At which thickness of a film with (001) faces does the mean nearest-neighbour distance of Cu2Pt (I4/mmm) reach 2.5360 Å, within 0.0020 Å? We answer this with PBEsol calculations in VASP 6.6.1. Runs can be performed at 4.9, 9.8, 14.7 and 19.6 Å, but not at any intermediate setting.

Our first run is at 19.6 Å and gives 2.5255 Å. Our first choice was an extreme setting, and its result was too low. All remaining candidates therefore lie on one side, and 14.7 Å comes next, with a result of 2.5293 Å. Not far enough yet. Continuing to 4.9 Å gives 2.5680 Å. We narrow the range between 4.9 Å and 14.7 Å with a run at 9.8 Å, which gives 2.5355 Å. That result meets the target of 2.5360 Å within the tolerance, and we stop after four runs.